Using GPAW 26.7.0 and PBEsol, a series of runs was performed on V3B2 (P4/mbm) to locate the biaxial strain in the (001) plane at which its in-plane stress equals -10.30 GPa within 0.90 GPa. The available settings are limited to -1.6, -0.8, +0.8 and +1.6 %.

Starting at +1.6 %, the calculation returns 8.55 GPa. So far the value is too high. It is known that more stretching needs more tensile stress. The search therefore continues with +0.8 %, and the result is 4.44 GPa.

From a linear estimate based on the last two runs, about -2.07 % is expected to give the target. The calculation is therefore run at -1.6 % and returns -10.17 GPa. This result is close enough to the target, within the stated tolerance, and the search ends at this point.